The question is at which biaxial strain in the (111) plane the volume per atom of ZnS (zinc blende) reaches 19.75 Å³, within 0.02 Å³. We answer it with Stillinger-Weber calculations in LAMMPS. Only the settings -1, -0.5, 0, +0.5 and +1 % can be used here, so any value in between has to be judged from these runs.

A first calculation at +1 % returns 19.92 Å³. At this point the result is too high. It is known that stretching a crystal usually gives it more volume. Following that, the next run uses +0.5 %, and the value there is 19.84 Å³. A straight line through the last two runs reaches the target at about -0.06 %. The nearest available setting is 0 %, which gives 19.75 Å³. That meets the target within the tolerance, which ends the search after three runs.